### Finding the pressure that gives TiAlSb2O6 (Pmm2) a wanted mean nearest-neighbour distance

The question is which pressure gives TiAlSb2O6 (Pmm2) a mean nearest-neighbour distance of 1.8993 Å, to within 0.0005 Å, and it is answered by PBEsol calculations in VASP 6.6.1. Calculations are available only at 0, 2.5, 5 and 7.5 GPa, so the answer has to be chosen from among these settings.

The search opens with a run at 0 GPa, which gives 1.9096 Å.

As the value we have is too high, we use the fact that pressure usually brings the atoms closer together to decide where to go next. This points to 5 GPa, for which the calculation gives 1.9008 Å.

This moved towards the target but fell short, so we go further, to 7.5 GPa, and obtain 1.8995 Å.

This is within the tolerance, so the search ends here after three runs.